### The biaxial strain in the (001) plane at which Mg2ZnO3 (Immm) attains a chosen volume per atom

For Mg2ZnO3 (Immm), we searched for the biaxial strain in the (001) plane that brings the volume per atom to 9.98 Å³, allowing a deviation of 0.03 Å³, using rigid-ion Morse as implemented in LAMMPS 22 Jul 2025. Runs are available at 0, +1.5, +3 and +4.5 % and at no other settings.

Beginning at 0 %, we find 9.37 Å³. The value so far is too low. Since stretching a crystal usually gives it more volume, the next run moved to +3 %, which gave 9.77 Å³.

Following a straight line through the two most recent runs, we expect the target around +4.6 %. At +4.5 %, the nearest available setting, we obtain 9.99 Å³. This meets the target of 9.98 Å³ within the tolerance, which concludes the search.